Here the search runs over 15 crystals of space group Fd-3m, seeking an elastic constant C11 of 259.9 GPa within 10.0 GPa. We compute one candidate at a time, with PBE in VASP.

The formation energy of each candidate is known from earlier calculations and is listed below.

```json
[
  {"candidate": "CsAlS2", "formation energy (eV/atom)": -1.0815},
  {"candidate": "AgSbO3", "formation energy (eV/atom)": -1.0028},
  {"candidate": "SiO2", "formation energy (eV/atom)": -2.8003},
  {"candidate": "Ta2Zn2O7", "formation energy (eV/atom)": -2.1690},
  {"candidate": "Ba2Ta2O7", "formation energy (eV/atom)": -2.9195},
  {"candidate": "Sc2Ti2O7", "formation energy (eV/atom)": -3.1923},
  {"candidate": "V2Pb2O7", "formation energy (eV/atom)": -1.8013},
  {"candidate": "Ga2Ge2O7", "formation energy (eV/atom)": -1.5108},
  {"candidate": "GeO2", "formation energy (eV/atom)": -1.4941},
  {"candidate": "Sr2Ta2O7", "formation energy (eV/atom)": -3.0185},
  {"candidate": "Sn3N4", "formation energy (eV/atom)": 0.2216},
  {"candidate": "GaH3", "formation energy (eV/atom)": 0.2435},
  {"candidate": "SnSe2", "formation energy (eV/atom)": -0.3299},
  {"candidate": "SnO2", "formation energy (eV/atom)": -1.2076},
  {"candidate": "AlH3", "formation energy (eV/atom)": -0.0130}
]
```

For crystals of space group Fd-3m, previous results suggest that the elastic constant C11 is mostly lower where the formation energy is higher. The choice is guided by this.

We start with Sn3N4, whose elastic constant C11 comes out as 241.6 GPa.

Too low. The next candidate, AlH3, has a lower formation energy (−0.0130 eV/atom) and gives 69.7 GPa.

The result for AlH3 moved away from the target, against the rule of thumb, so the formation energy is evidently not all that counts. We continue the search. To bring the value up, we pick V2Pb2O7, whose formation energy of −1.8013 eV/atom is lower. This yields 244.7 GPa.

The linear estimate from the last two results places the target near a formation energy of −1.9566 eV/atom. The closest remaining candidate is Ta2Zn2O7, at −2.1690 eV/atom, which yields 262.1 GPa.

That matches 259.9 GPa within the tolerance, so this crystal is the one sought, found after four runs.